We want the biaxial strain in the (110) plane at which CsScBr2Cl (P4/mmm) has a volume per atom of 29.432 Å³, give or take 0.040 Å³, and find it with PBEsol in VASP 6.6.1. The runs are restricted to 0, +0.75, +1.5 and +2.25 %. No other settings can be used.

A first calculation at +2.25 % yields 29.939 Å³. As stretching a crystal usually gives it more volume, and the result so far is too high, +0.75 % is tried next. It yields 29.425 Å³. That meets the target: at +0.75 %, the value is 29.425 Å³, close enough to 29.432 Å³, after two runs in all.